Which pressure gives TaC (rock salt) a density of 15.06 g/cm³? The tolerance is 0.03 g/cm³. Runs with PBEsol in the unnamed plane-wave code settle this. The permitted settings are 0, 5, 10 and 15 GPa. Runs at other settings are not possible.

At 0 GPa the result is 14.64 g/cm³.

The result up to now is too low. The relevant fact is that pressure raises the density. This points toward 10 GPa. At 10 GPa the value is 15.05 g/cm³. The result matches the target of 15.06 g/cm³ within the tolerance. The search stops after two runs.